Among 17 crystals of three elements, a crystal is sought whose band gap is 6.07 eV ± 0.30 eV. Candidates are calculated one by one with HSEsol in VASP. The geometries were taken from a prior relaxation with PBEsol.

The mean atomic mass of each candidate, known beforehand, is given in the table.

<table>
<tr><th>candidate</th><th>structure</th><th>mean atomic mass (u)</th></tr>
<tr><td>Ta3NbP4</td><td>C2</td><td>95.0</td></tr>
<tr><td>GaInP2</td><td>R3m</td><td>61.6</td></tr>
<tr><td>Li2ZrO3</td><td>C2/c</td><td>25.5</td></tr>
<tr><td>TiGeO4</td><td>Cmmm</td><td>30.7</td></tr>
<tr><td>Cs2PdI6</td><td>Fm-3m</td><td>126.0</td></tr>
<tr><td>ScGaO3</td><td>R-3</td><td>32.5</td></tr>
<tr><td>K8Se3S</td><td>Pm-3m</td><td>48.5</td></tr>
<tr><td>GaAlSb2</td><td>P3m1</td><td>85.1</td></tr>
<tr><td>Zr3TiN4</td><td>Pm-3m</td><td>47.2</td></tr>
<tr><td>SiGeO4</td><td>P-42_1m</td><td>27.5</td></tr>
<tr><td>Mg4SnN4</td><td>P-43m</td><td>30.2</td></tr>
<tr><td>Zn2TeS</td><td>P-4m2</td><td>72.6</td></tr>
<tr><td>ScInN2</td><td>Pmm2</td><td>46.9</td></tr>
<tr><td>LiAl5O8</td><td>Pmna</td><td>19.3</td></tr>
<tr><td>Al3GaO6</td><td>R3</td><td>24.7</td></tr>
<tr><td>Hg2TeSe</td><td>P3m1</td><td>151.9</td></tr>
<tr><td>Li8HfO6</td><td>R-3</td><td>22.0</td></tr>
</table>

Rule from earlier results, limited to crystals of three elements: a higher mean atomic mass mostly goes with a smaller band gap. This rule guides the choice. Starting with Li8HfO6, the calculated band gap is 7.11 eV. Too high. Next: ScGaO3, with a higher mean atomic mass (32.5 u). Result: 6.19 eV. This crystal is the one sought, and the search ends after two runs.